Searching crystals with the wurtzite structure for one with the wanted minimum direct gap

I looked for one of 13 crystals with the wurtzite structure with a minimum direct gap of 1.358 eV within 0.060 eV, calculating the candidates one by one with TPSS in VASP.

From earlier calculations, the mean nearest-neighbour distance of each candidate is as follows:

```
candidate,mean nearest-neighbour distance (Å)
ZnO,1.9908
GaP,2.3716
SiSn,2.6182
AlAs,2.4692
AlSb,2.6853
ZnS,2.3514
AlN,1.8957
ZnTe,2.6616
ZnSe,2.4726
CdS,2.5693
CdTe,2.8619
CdSe,2.6827
GaN,1.9598
```

I chose candidates with one trend in mind: in earlier results for crystals with the wurtzite structure, those with a larger mean nearest-neighbour distance tend to have a smaller minimum direct gap.

I started with SiSn, which came out at 0.202 eV. The value falls short, which calls for a smaller mean nearest-neighbour distance. ZnS, with 2.3514 Å, gave 2.323 eV. Going by a straight line through the last two results, the target should lie at a mean nearest-neighbour distance near 2.4728 Å. I chose ZnSe (2.4726 Å), the closest of those not yet tried, and got 1.461 eV. Being above the target, this pointed towards a larger mean nearest-neighbour distance, so I took CdS next, with a mean nearest-neighbour distance of 2.5693 Å, and got 1.321 eV. This crystal fits the target, so no further candidates needed checking.